Effect of share of Y replaced by Zr on the linear thermal expansion coefficient at 300 K of YB2 (P6/mmm), with a target value in view

I search for the share of Y replaced by Zr that brings the linear thermal expansion coefficient at 300 K of YB2 (P6/mmm) to 5.81 ×10⁻⁶/K ± 0.03 ×10⁻⁶/K, calculating with PBEsol in VASP 6.6.1. The settings I can compute are limited to 0, 25, 50, 75 and 100 %.

Run one, at 25 %: 5.74 ×10⁻⁶/K. This is too low. A single run does not tell me the direction, so I add a run at 0 % and get 5.91 ×10⁻⁶/K. Outcome: no suitable setting. 0 % and 25 % are neighbouring settings whose results enclose 5.81 ×10⁻⁶/K, but each misses the tolerance. Best of the two is 25 % (5.74 ×10⁻⁶/K). By linear interpolation the target would be met at about 15 %.